I ask at which pressure the maximum zone-centre phonon frequency without LO shift of Si3N4 (I-43d) reaches 972 cm⁻¹, within 3 cm⁻¹, and answer it with WC calculations in SIESTA. The available settings are limited to 0, 4, 8, 12 and 16 GPa. No other settings can be run.

A first calculation at 4 GPa yields 941 cm⁻¹. The value is below the target. A single run does not tell me the direction, so I try 12 GPa next and get 972 cm⁻¹. This result lies close enough to 972 cm⁻¹, and the search ends after two runs.